You wanted to know at which biaxial strain in the (010) plane SnSiO4 (Cmmm) has a minimum optical phonon frequency of 136.9 cm⁻¹, to within 2.0 cm⁻¹. I ran SevenNet-l3i5 in SevenNet at several settings to find out. The setup allows runs at -1, -0.5, 0, +0.5 and +1 %, but not at any other setting.

First I tried 0 % and got 145.7 cm⁻¹. Since the value was too high and a single run gives no direction, I tried -1 % next and got 125.0 cm⁻¹.

A linear estimate from the last two runs gives about -0.43 %. Running at -0.5 %, the nearest setting available, gave 136.1 cm⁻¹. Since that falls inside the tolerance, no further runs were needed. In total it took three runs.

The table that follows lists the same runs again, in the order in which they were made.

| strain (%) | min. optical phonon at Γ (cm⁻¹) |
|---|---|
| 0 | 145.7 |
| -1 | 125.0 |
| -0.5 | 136.1 |